# Crystals that contain phosphorus: which one has the wanted band gap

The target is a band gap of 0.248 eV, with a tolerance of 0.060 eV. There are 13 crystals that contain phosphorus to choose from. Each band gap comes from an HSE06 calculation in VASP 6.6.1. Geometries were taken from an r2SCAN relaxation done beforehand. Each candidate has a known mean atomic mass. These values are listed here.

```
candidate   structure  mean atomic mass (u)
RuP2             Pnnm                 54.34
Mg3P2           P-3m1                 26.97
Al3As2P        Cmc2_1                 43.63
Cd4P6ICl           C2                 66.49
PtP2             C2/c                 85.68
AlInAsP          P3m1                 61.92
GaInP2           P3m1                 61.62
GaIn4Sb3P2         Cm                 95.62
B7Sb3P4           R3m                 40.35
Al4PN3          Pm-3m                 22.62
GaInAsP            Cm                 72.61
Ga2InSbAsP       Pmm2                 80.32
Al2PN          Pmc2_1                 24.74
```

For crystals that contain phosphorus, earlier data link mean atomic mass and band gap in opposite directions. A higher mean atomic mass mostly comes with a smaller band gap. The search follows this link.

First, GaInAsP is calculated. It gives 1.230 eV.

This lies above the target. Next is GaIn4Sb3P2, whose mean atomic mass is higher, at 95.62 u. Its result is 0.257 eV.

The target is met by GaIn4Sb3P2, with 0.257 eV, after two runs.